### The biaxial strain in the (001) plane at which AlF3 (ReO3 type) reaches a target volume per atom

The question here is which biaxial strain in the (001) plane sets the volume per atom of AlF3 (ReO3 type) to 11.26 Å³, within 0.03 Å³, and we answer it with PET-MAD-S 1.6 calculations in UPET. Only the settings -3, -2, -1 and 0 % are open to calculation.

The search begins at 0 %, where the result is 11.65 Å³. The value so far is too high. Since stretching a crystal usually gives it more volume, the next run moves to -2 %, which gives 11.25 Å³. This lies within the tolerance of the target, so the search ends. An interpolation between the runs places exactly 11.26 Å³ at about -1.95 %.